Among 11 crystals of space group F-43m, the aim is to find one with a maximum zone-centre phonon frequency without LO shift of 1228.9 cm⁻¹, within 10.0 cm⁻¹. The maximum zone-centre phonon frequency without LO shift is calculated with PET-MAD-S 1.6 in UPET 0.3.1, one candidate at a time.

The candidates and their known mean atomic masses are listed below.

```
candidate    mean atomic mass (u)
Sc2AlAg                      56.2
LuYAuOs                     162.8
HfTiAl4                      55.7
InCu4Sn                      81.3
InCu2Au                     109.7
Cu2AgPb                     110.5
Li2AuSn                      82.4
LiMgAgSn                     64.5
CsRbInAuCl6                  74.3
LiAlPtSn                     86.9
BaAlAuH6                     40.8
```

Among crystals of space group F-43m, a higher mean atomic mass mostly goes with a smaller value of the maximum zone-centre phonon frequency without LO shift, according to earlier results. The search uses this relation.

The search starts with Li2AuSn, which gives 341.9 cm⁻¹.

Too low a value calls for a lower mean atomic mass. The candidate BaAlAuH6, with 40.8 u, is calculated next and gives 1235.2 cm⁻¹.

This is the crystal that was looked for. No further candidate needs to be examined.